**Tuning the density of TiNb3O8 (Immm) through the biaxial strain in the (001) plane**

The aim is to find the biaxial strain in the (001) plane at which TiNb3O8 (Immm) has a density of 5.439 g/cm³, to within 0.010 g/cm³. Each run uses CHGNet 0.3.0 in the chgnet package. The accessible settings are limited to -3, -2, -1 and 0 %.

Starting at 0 %, the calculation returns 5.301 g/cm³. The current result is too low, and stretching a crystal usually lowers its density. This points to −2 % as the next setting. The run there gives 5.437 g/cm³. With the target at 5.439 g/cm³, the result falls within the tolerance. The search therefore stops.